Screening crystals that contain tin for a set band gap

The task: find, among 12 crystals that contain tin, a crystal whose band gap comes within 0.070 eV of 1.487 eV. FLEUR computes one candidate after the other with LDA (VWN). All calculations start from crystal structures that PBE has already relaxed. Below, each candidate appears with its known mean atomic mass.

```json
[
  {"candidate": "NiAu2Sn (F-43m)", "mean atomic mass (u)": 142.8},
  {"candidate": "Zn3Pt4Sn3 (P2/m)", "mean atomic mass (u)": 133.3},
  {"candidate": "Si5GeSnC5 (R3)", "mean atomic mass (u)": 32.7},
  {"candidate": "CaTi2SnO6 (P4/mmm)", "mean atomic mass (u)": 35.1},
  {"candidate": "Si2GeSnO8 (Immm)", "mean atomic mass (u)": 31.3},
  {"candidate": "SrTi2SnO6 (P4/mmm)", "mean atomic mass (u)": 39.8},
  {"candidate": "Cd3Pt3Sn2 (Pmm2)", "mean atomic mass (u)": 145.0},
  {"candidate": "Ti2SnPbO6 (P4/mmm)", "mean atomic mass (u)": 51.8},
  {"candidate": "MgZnSnO4 (Pmc2_1)", "mean atomic mass (u)": 38.9},
  {"candidate": "SnPb (I-4m2)", "mean atomic mass (u)": 163.0},
  {"candidate": "ZnCdSnO4 (Pmc2_1)", "mean atomic mass (u)": 51.5},
  {"candidate": "Ge4SnSe5 (R-3m)", "mean atomic mass (u)": 80.4}
]
```

For crystals that contain tin, earlier results link the two properties in opposite directions: where the mean atomic mass is higher, the band gap is mostly smaller. That pattern steers the search. For Cd3Pt3Sn2, the first candidate, the calculation returns 0.000 eV. That is too low, so we pick a crystal with a lower mean atomic mass: Ti2SnPbO6, with 51.8 u. It gives 1.270 eV. Drawing a straight line through the latest two points, we expect the target at a mean atomic mass of about 35.9 u. CaTi2SnO6, with 35.1 u, is the nearest choice and returns 1.587 eV. The last two results, joined by a straight line, suggest a mean atomic mass of about 40.4 u. Among those left, SrTi2SnO6 (39.8 u) fits best. Its result is 1.549 eV. That matches the target of 1.487 eV, and the search ends after four runs.